Which of 11 crystals of three elements has a bulk modulus of 175.34 GPa, within 7.00 GPa? We calculate the bulk modulus with HSE06 in the unnamed plane-wave code, one candidate at a time.

Earlier calculations give the mean nearest-neighbour distance of each candidate, listed in the table below.

| candidate | mean nearest-neighbour distance (Å) |
|---|---|
| YCuO2 (R-3m) | 1.935 |
| Al3Ni4Ge (Im-3m) | 2.484 |
| Nb2CuSi2 (Immm) | 2.454 |
| Cd8CuPt3 (Pm-3m) | 2.757 |
| Pt4Si5Ge3 (P-43m) | 2.507 |
| Zr3WSi2 (Fmm2) | 2.680 |
| Y3CdN (Pm-3m) | 2.612 |
| Ta6RhIr (Pm-3) | 2.641 |
| CuAg2Sn3 (R-3c) | 2.743 |
| Mg6Te5Se (C2/m) | 2.857 |
| CdWN2 (P6_3/mmc) | 2.188 |

Earlier results tell us something useful here: among crystals of three elements, the bulk modulus is mostly lower when the mean nearest-neighbour distance is larger. The choice of candidates follows this trend.

For Cd8CuPt3, our first candidate, the calculation gives 73.49 GPa. Since we are below the target, we move to a smaller mean nearest-neighbour distance and try Al3Ni4Ge, with a mean nearest-neighbour distance of 2.484 Å. This gives 175.55 GPa. That is close enough to the target of 175.34 GPa, so the search ends with this crystal after two runs.